**Identification of a crystal with a given electron affinity among films with (11-20) faces that contain arsenic**

Among 14 films with (11-20) faces that contain arsenic, one with an electron affinity of 4.713 eV, within 0.050 eV, was sought. The electron affinity was calculated for one candidate at a time with GPAW at the HSE06@PBE level. The geometries used were obtained from a preceding relaxation with PBE.

From earlier calculations, the following values of band gap are available for the candidates.

| candidate | crystal structure | film | band gap (eV) |
|---|---|---|---|
| Al2SbAs(11-20) | R3m | 6.3 Å | 0.66 |
| AlGa2As3(11-20) | P3m1 | 6.1 Å | 0.95 |
| AlGaSbAs(11-20) | R3m | 10.6 Å | 1.07 |
| Al5B5As2N8(11-20) | – | 7 Å, As at the surface | 2.42 |
| Ga5In10Sb4As11(11-20) | – | 11 Å, Sb at the surface | 1.10 |
| Al2Ga2BiSb2As(11-20) | – | 9 Å, As at the surface | 1.14 |
| AlBAs2(11-20) | R3m | 16.7 Å | 0.93 |
| Ga2AsP(11-20) | R3m | 6.0 Å | 1.01 |
| Al3Sb2As(11-20) | P3m1 | 4.3 Å | 2.24 |
| GaIn2As3(11-20) | – | 11 Å, As at the surface | 1.15 |
| Al2InAs3(11-20) | P3m1 | 4.2 Å | 2.50 |
| AlGa2AsP2(11-20) | P3m1 | 5.9 Å | 1.13 |
| Al3SbAs2(11-20) | P3m1 | 8.3 Å | 1.53 |
| LiGaAsI(11-20) | R3m | 6.2 Å | 1.60 |

For films with (11-20) faces that contain arsenic, it was found earlier that the electron affinity is mostly smaller where the band gap is larger. This trend is used in selecting candidates.

1. The calculations began with Ga2AsP(11-20), whose electron affinity came out as 4.570 eV.
2. A result below the target was obtained, so AlBAs2(11-20) was selected, having a smaller band gap of 0.93 eV. The calculation gave 4.079 eV.
3. For AlBAs2(11-20), the deviation from the target increased, in contradiction to the rule of thumb. Factors other than the band gap must contribute, and further candidates were considered. A result below the target was obtained, so Al2SbAs(11-20) was selected, having a smaller band gap of 0.66 eV. The calculation gave 4.735 eV.

This crystal is therefore the one that was sought, and the search is ended.